**Finding the biaxial strain in the (0001) plane that gives BAs (wurtzite) a chosen minimum direct gap**

Our task is to find the biaxial strain in the (0001) plane at which BAs (wurtzite) has a minimum direct gap of 2.6 eV, within 0.1 eV. Calculations with HSE06@PBE, run in GPAW, will answer it. The atomic positions and cell shapes come from an earlier relaxation with PBE. Only the settings -2, -1, 0, +1 and +2 % are open to calculation, and no values in between can be tried.

Our first calculation is made at 0 %. It gives 2.9 eV.
The value is too high, but from one run we cannot tell the direction. So we try +1 %, which gives 2.6 eV.
This is within the tolerance, and the search ends here after two runs.